Here we search among 13 crystals of space group Pmm2 for a crystal with a shear modulus of 39 GPa, give or take 2 GPa. Each candidate is calculated separately with SevenNet-l3i5 in SevenNet.

For each candidate we also know the volume per atom from previous calculations. These values are collected in the following table.

\begin{tabular}{lr}
\hline
candidate & volume per atom (Å³) \\
\hline
Au3Pd3Sn2 & 18.0 \\
Co2Ni2Cu3Pd & 11.8 \\
SrZr2PbO6 & 15.1 \\
Mg3Mn2Cd3O8 & 11.6 \\
Ag3Pd3Sn2 & 17.7 \\
ZnCoPdPt & 14.3 \\
Cs2TaNbO6 & 18.8 \\
Al3GaSb2As2 & 27.1 \\
BaSrZrTiO6 & 14.1 \\
AlNi2Cu3AgSn & 13.8 \\
Cu3Pd3Sn2 & 15.6 \\
SrZr2SnO6 & 15.1 \\
Al4SbAsP2 & 23.6 \\
\hline
\end{tabular}

A helpful pattern comes from earlier results for crystals of space group Pmm2: when the volume per atom is larger, the shear modulus is mostly lower. We use this to decide where to look.

1. Our first choice is Cs2TaNbO6. Its shear modulus turns out to be 31 GPa.
2. That falls short of the target, so we move to a smaller volume per atom and calculate Ag3Pd3Sn2 (17.7 Å³). The result is 24 GPa.
3. With Ag3Pd3Sn2, the value went the wrong way, so the volume per atom cannot be the only thing that counts. The search goes on. Since the result is too low, the next candidate should have a smaller volume per atom. BaSrZrTiO6, at 14.1 Å³, gives 72 GPa.
4. Estimate by straight line: volume per atom ≈ 16.6 Å³. Next Cu3Pd3Sn2 (15.6 Å³): 24 GPa.
5. The result is too low. Following our rule, we turn to ZnCoPdPt, which has a smaller volume per atom of 14.3 Å³, and obtain 38 GPa.

That is close enough to 39 GPa, which makes this crystal the one we wanted. We needed five runs to find it.